The question is which share of Se replaced by S gives AlGaIn2Se6 (R3) a density of 5.4 g/cm³, to within 0.1 g/cm³. I answered it with PBE calculations in SIESTA 5.4.2. Runs are only available at 0, 33.3, 50, 83.3 and 100 %.

The first run, at 50 %, gives 4.8 g/cm³. That is too low, and one run doesn't tell which way to go, so I tried 33.3 %: 5.0 g/cm³. Not far enough yet. Going further, to 0 %, gives 5.4 g/cm³. That is close enough, so the search stops after three runs.